At what thickness of a hydrogen-capped film with (11-20) faces does the minimum direct gap of Si3Ge (R3m) come to 1.1 eV, within a tolerance of 0.1 eV? This is settled by calculations at the PBEsol level in GPAW. Calculations are, however, available only at 3.9, 5.8, 7.8 and 9.7 Å, so the answer must be drawn from these settings alone.

A first calculation at 9.7 Å produces 0.9 eV.

7.8 Å is taken next, because the first run, made at the outermost setting, returned a value that was too low and so left only one direction open. The value at 7.8 Å is 1.1 eV.

With the target met to within the tolerance, nothing further is required.